It was to be determined which of 9 crystals that contain lanthanum has a band gap of 4.51 eV within 0.10 eV. Candidates were calculated one after the other using GPAW at the PBEsol level. Prior to these calculations, the structures were relaxed with PBE.

The mean atomic mass, already known for each candidate, is listed in the following table.

```
candidate,structure,mean atomic mass (u)
Ba2LaIrO6,Fm-3m,70.2
LaScO3,P3m1,46.4
La2AlRuO6,R-3,50.2
LaYGa2O6,R32,46.3
LaScSi2O7,C2,32.0
RbLaZrHfO6,Cm,59.0
LaAl2BiO6,R32,49.8
LaYAl2O6,P-3m1,37.8
La2LuTaO7,Cmmm,67.8
```

In earlier results for crystals that contain lanthanum, candidates with a higher mean atomic mass mostly showed a smaller band gap. The search is directed accordingly. The calculations began with LaYAl2O6, whose band gap came out as 3.31 eV. Since the last result was too low, a candidate with a lower mean atomic mass was taken. For LaScSi2O7 (32.0 u), 4.53 eV was obtained. This crystal is therefore the one that was sought, and the search is ended.